**Selection from crystals of four elements by minimum direct gap**

The search covers 12 crystals of four elements, with the aim of finding a minimum direct gap of 5.6 eV (tolerance 0.2 eV). Candidates were calculated one after another with HSE06 in VASP 6.6.1. Atomic positions and cell parameters were taken from earlier relaxations with PBEsol. Known values of the mean atomic mass for the candidates are as follows.

| candidate | mean atomic mass (u) |
|---|---|
| KAl2TlF8 (Cmmm) | 37.45 |
| MgCdTeSe (Pmm2) | 85.82 |
| TaNb2VO10 (Pm) | 41.26 |
| KLaBrN (R3m) | 67.98 |
| SiGeSn2O8 (P2/m) | 38.84 |
| Li3SbTe3S (R3m) | 69.68 |
| Ga2Cu2Te3S (C2) | 85.17 |
| LaYH6O6 (P-6) | 23.56 |
| Cd4Pb2Se3S3 (P3m1) | 99.76 |
| CsRbGe2Cl6 (Pm) | 57.63 |
| Ba2ZrPbO6 (I4/m) | 66.91 |
| MgHgAsBr (R3m) | 94.93 |

Within crystals of four elements, earlier results link a higher mean atomic mass to a smaller minimum direct gap in most cases. The candidates were chosen on this basis.

For CsRbGe2Cl6, the first candidate, the calculated minimum direct gap is 4.7 eV. The result is too low. The next candidate, SiGeSn2O8, has a lower mean atomic mass (38.84 u) and gives 3.3 eV. The result for SiGeSn2O8 moved away from the target, contrary to the rule of thumb, so the mean atomic mass alone does not determine the outcome. The search was continued. Since the value falls short of the target, LaYH6O6 was taken next because of its lower mean atomic mass of 23.56 u. The result is 5.6 eV. The target is met by LaYH6O6, which gives 5.6 eV. The search took three runs.